# Matching a target electron affinity within a set of films that contain aluminium

This search asks which of 12 films that contain aluminium reaches an electron affinity of 4.7 eV, with a tolerance of 0.1 eV. The calculations use PBEsol in Quantum ESPRESSO 7.5 and treat the candidates one by one. The band gap of each candidate is already known from earlier calculations, and the table below lists it.

| candidate | crystal structure | film | band gap (eV) |
|---|---|---|---|
| AlGaSi2O7(001) | – | 9 Å, Ga at the surface | 4.06 |
| GaAl3N4(100) | Pmn2_1 | 6.3 Å | 2.54 |
| AlGa2SbP2(11-20) | P3m1 | 8.0 Å | 0.85 |
| YScAl2N4(11-20) | R-3m | 4.7 Å | 0.43 |
| AlB3PN3(010) | Cm | 4.2 Å | 0.68 |
| AlGaAsN(11-20) | R3m | 5.3 Å | 0.51 |
| Y2ScAlO6(11-20) | R-3 | 10.9 Å | 3.78 |
| Al2In3Sb4As(11-20) | R3m | 6.7 Å | 0.18 |
| AlIn5As6(010) | Cm | 12.8 Å | 0.73 |
| AlGa3In2N6(10-10) | P31m | 4.9 Å | 0.74 |
| Ba9Al2GaN9(0001) | – | 8 Å, Al at the surface | 0.64 |
| Sr3Al2O6(101) | I4/mmm | 11.0 Å | 2.31 |

We can let earlier results guide the search. Among films that contain aluminium, those with a larger band gap have mostly shown a smaller electron affinity.

Our first choice is AlGa3In2N6(10-10). Its electron affinity turns out to be 4.5 eV. To bring the value up toward the target, we pick a crystal with a smaller band gap, namely YScAl2N4(11-20) with 0.43 eV. It yields 3.1 eV. The result for YScAl2N4(11-20) has moved away from the target, against our rule of thumb, which shows that the band gap is not all that matters. We continue the search from here. Since the result is too low, the next candidate should have a smaller band gap. Al2In3Sb4As(11-20), at 0.18 eV, gives 4.7 eV. So this is the crystal we were looking for, with a result close enough to 4.7 eV. The search took three runs.